## Finding the share of P replaced by As that gives P (Cmce) a chosen density

For P (Cmce), the density should reach 4.42 g/cm³, within 0.10 g/cm³. The task is to find the share of P replaced by As at which this happens. Each run is a PBE+D3(BJ) calculation in VASP. Runs are possible only at the following settings: 0, 25, 50, 75 and 100 %.

A first run is made at 75 %. It gives 5.12 g/cm³. The result is above the target. With only one run, the direction is not yet known. A second run at 50 % gives 4.47 g/cm³. This is within the tolerance. The search is complete.